Finding a crystal with a required estimated Vickers hardness among crystals that contain germanium

We wish to identify which of 15 crystals that contain germanium comes within 0.80 GPa of an estimated Vickers hardness of 8.64 GPa. Each candidate is calculated separately in VASP 6.6.1 with r2SCAN. Before we begin, it is helpful to see the bulk modulus of each candidate. The values in the table come from earlier calculations.

```
candidate,bulk modulus (GPa)
Si6GeSn (Cm),84.91
Ge3C (P-4m2),104.73
SiGe (P6_3mc),84.03
GeSn (P-3m1),50.92
Si13Ge (R3),95.87
SiGe4Sn3 (P-43m),59.94
Ge5C3 (P-43m),136.86
Si3Ge5 (Amm2),74.46
Si7Ge (Amm2),94.46
Ge7C (P-43m),85.00
Ge2SiN4 (spinel),275.42
Si4GeSn3 (P-43m),67.52
GeSiC2 (P3m1),208.77
Ge3Sn (P-4m2),60.41
Si7Ge (Pm),94.33
```

Among crystals that contain germanium, a higher bulk modulus has mostly gone together with a higher estimated Vickers hardness in earlier results. This helps us decide which candidate to try next.

A first calculation is made for Si3Ge5. The result is 7.10 GPa. This is too low, so we next choose a crystal with a higher bulk modulus: Ge7C, whose bulk modulus is 85.00 GPa. It gives 8.97 GPa. Since the value lies within the tolerance, this is the crystal we set out to find. In total the search required two runs.